Picking a crystal with a set maximum zone-centre phonon frequency without LO shift from crystals that contain aluminium

Calculations with SevenNet-0, run in SevenNet, are made one candidate at a time to find which of 16 crystals that contain aluminium reaches a maximum zone-centre phonon frequency without LO shift of 937.28 cm⁻¹, within 20.00 cm⁻¹. For each candidate, the volume per atom is already available from earlier calculations.

| candidate | structure | volume per atom (Å³) |
|---|---|---|
| AlGaAuSb3 | Imm2 | 30.5 |
| Sc2Al3BN6 | Cm | 10.8 |
| La2YAlO6 | C2/m | 13.4 |
| Ti2Al3IrRu4 | P4mm | 14.1 |
| Al5B3N8 | Pm | 8.8 |
| Al2Ru | CdI2 type | 14.5 |
| MgAl4CdO8 | F-43m | 10.3 |
| Mg2Al3InO8 | Cm | 10.8 |
| AlNiCu | P3m1 | 12.5 |
| Ca2TaAlO6 | P4/mmm | 11.9 |
| YAlO3 | I4/mcm | 10.3 |
| SrZrAl2O6 | R32 | 10.5 |
| Al4As3P | Cm | 22.8 |
| Hf6AlC7 | R-3m | 12.2 |
| AlAuPd6 | P4/mmm | 15.6 |
| V3AlO6 | R3 | 10.3 |

Earlier results for crystals that contain aluminium show that those with a larger volume per atom mostly have a lower maximum zone-centre phonon frequency without LO shift. This guides the choice of candidates. For Mg2Al3InO8, the first candidate, the calculated maximum zone-centre phonon frequency without LO shift is 694.73 cm⁻¹. This is too low, so a crystal with a smaller volume per atom is tried next: Al5B3N8, whose volume per atom is 8.8 Å³. It gives 937.98 cm⁻¹. This is the crystal that was sought, and no further candidates need to be checked.